This section searches 8 crystals that contain tin for one with a band gap of 4.367 eV within 0.100 eV. Each candidate's band gap is calculated in turn with r2SCANh, using VASP. Each structure had already been relaxed with HSE06, and these calculations were performed on the resulting geometries.

The table below lists the known mean atomic mass of each candidate.

```
candidate,structure,mean atomic mass (u)
SiSn,P6_3mc,73.40
MgSnAsP,I2_12_12_1,62.23
Ba2SnO4,I4/mmm,65.34
MgSnBiP,I2_12_12_1,95.74
Si3Sn3N8,Pm,39.46
BaSnF6,R-3m,46.25
Sn2Bi2O7,Fd-3m,69.76
MgSnSbP,I2_12_12_1,73.94
```

The choice is guided by earlier results for crystals that contain tin, in which a higher mean atomic mass usually accompanies a smaller band gap.

The search starts with BaSnF6, which gives 7.160 eV. Since the result is above the target, Sn2Bi2O7 is chosen next for its higher mean atomic mass of 69.76 u. Its result is 3.811 eV. Linear estimate from the last two results: mean atomic mass about 65.86 u. Closest remaining candidate: Ba2SnO4, at 65.34 u. Result: 4.333 eV. Ba2SnO4 meets the target with 4.333 eV, after three runs.